Among 12 crystals that contain molybdenum, a crystal with a density of states near the Fermi level of 0.398 states/eV per atom within 0.009 states/eV per atom is sought. The density of states near the Fermi level is calculated for one candidate at a time, with revPBE in FLEUR. The calculations were performed on structures relaxed in advance with r2SCAN.

Each candidate is listed below with its known mean atomic mass.

| candidate | structure | mean atomic mass (u) |
|---|---|---|
| HfTiMo2N4 | Pmm2 | 59.3 |
| Hf2WMoN4 | C2/m | 86.6 |
| Nb3Mo4 | C2/m | 94.6 |
| MoB2 | P6_3/mmc | 39.2 |
| TaWMo2P4 | Pmm2 | 85.1 |
| TaNbWMoN4 | Pmm2 | 76.2 |
| MoB | Cmcm | 53.4 |
| Ta3Mo4 | C2/m | 132.4 |
| HfVMo2N4 | Pmm2 | 59.7 |
| GaMo3 | Pm-3n | 89.4 |
| TiNb2MoN4 | P3m1 | 48.2 |
| ZrHfMo2N4 | Pmm2 | 64.7 |

Among crystals that contain molybdenum, a higher mean atomic mass has mostly gone with a higher density of states near the Fermi level in earlier results. The choice of candidate is guided by this.

1. A value of 0.324 states/eV per atom is calculated for the first candidate, HfVMo2N4.
2. A higher mean atomic mass is sought because the last value is too low. The candidate TaNbWMoN4 (76.2 u) is taken and gives 0.400 states/eV per atom.

This result is close enough to 0.398 states/eV per atom, and the crystal is taken as the one sought. In total, two runs were made.